Here the goal is a band gap of 2.69 eV for Al6AsP5 (P-4m2), to within 0.01 eV, by adjusting the pressure. I did the calculations with PBE0@PBE in GPAW 26.7.0. The crystal structures come from a prior PBEsol relaxation. Keep in mind that I can only compute at 0, 1, 2, 3 and 4 GPa.

My first run was at 0 GPa, which gives 2.75 eV. With the first run placed at one end of the range of settings and its result too high, all remaining candidates lie on a single side. Among them, 1 GPa comes next, and it gives 2.73 eV. A straight line through the last two runs reaches the target at about 3.0 GPa. The nearest setting I can use is 3 GPa, which gives 2.69 eV. That falls inside the tolerance, and the search took three runs in total.